This section looks for the thickness of a film with (10-10) faces that brings the surface energy of Al (hcp) to 0.810 J/m² within 0.006 J/m². Each run is a PBE calculation in ABINIT 10.8.3. Runs can only be done at the following settings: 4.9, 7.4, 9.9 and 12.4 Å.

The first run, at 4.9 Å, gives 0.728 J/m². The first run, at the outermost setting, gave a value that is too low. With that, the search can only move in one direction. Next comes 9.9 Å, with a result of 0.825 J/m². The target lies between the results at 4.9 Å and 9.9 Å, so we try 7.4 Å, which lies in between. It gives 0.811 J/m². That falls within the tolerance, so the search is finished.